Looking through crystals that contain phosphorus for a suitable band gap

This part looks for a crystal among 10 crystals that contain phosphorus whose band gap is 1.279 eV, with a tolerance of 0.050 eV. Candidates are calculated one after the other with WC, using FLEUR. The crystal structures used here had been relaxed beforehand with a different method, PBEsol. The table below lists the known mean atomic mass for each of the candidates.

| candidate | mean atomic mass (u) |
|---|---|
| NaLi2P (Heusler) | 17.0 |
| GaInP2 (R3m) | 61.6 |
| BaRh2P2 (I4/mmm) | 81.0 |
| ZrCu2P2 (P-3m1) | 56.1 |
| In4AsP3 (R-3m) | 78.4 |
| Al4AsP3 (I-42m) | 34.5 |
| FeP (Pnma) | 43.4 |
| NbP (P6_3/mmc) | 61.9 |
| Ca4P2O (I4/mmm) | 34.0 |
| AlCuAs2P2 (C2) | 50.4 |

Earlier results for crystals that contain phosphorus show that those with a higher mean atomic mass mostly have a lower value of the band gap. This was used to guide the choice of candidates.

1. The first calculation is for In4AsP3 and gives 0.000 eV.
2. Since the result is below the target, a crystal with a lower mean atomic mass is chosen next. This is Al4AsP3, whose mean atomic mass is 34.5 u, and it gives 1.281 eV.

This result is close enough to the target of 1.279 eV, so the search ends with this crystal after two runs.